Using vdW-DF-cx in SIESTA 5.4.2, we searched for the biaxial strain in the (100) plane at which the mean nearest-neighbour distance of TaP (I4_1md) equalled 2.5064 Å within 0.0030 Å. Runs could be carried out only at -3, -1.5, 0, +1.5 and +3 %, so the search was restricted to these settings.

The search started with a run at 0 %, which gave 2.5212 Å. At this stage the value was too high. It is known that stretching a crystal usually moves its atoms apart. The search therefore continued with -3 %, and the result was 2.4921 Å. According to a straight line through the two latest points, the target lay near -1.5 %. A run at -1.5 %, as close to this as possible, gave 2.5052 Å. With the result inside the tolerance around the target of 2.5064 Å, the search finished after three runs.